This section finds the strain along [0001] under uniaxial stress at which the maximum zone-centre phonon frequency without LO shift of HfB2 (P6/mmm) comes to 784 cm⁻¹, within 2 cm⁻¹, using calculations with r2SCAN in GPAW. Calculations are available only at -3, -1.5, 0, +1.5 and +3 %.

A first run at 0 % yields 819 cm⁻¹. That is too high. To find out which way the value moves, a second run is made at -1.5 %, and it gives 805 cm⁻¹.

By a linear estimate from the last two runs, the target lies at about -3.8 %. The closest setting that can be used is -3 %, and it gives 785 cm⁻¹. Since the value is now within the tolerance, no further runs are needed. The search took three runs in all.

The runs are listed here in the order in which they were made.

| strain (%) | max. phonon at Γ, no LO shift (cm⁻¹) |
|---|---|
| 0 | 819 |
| -1.5 | 805 |
| -3 | 785 |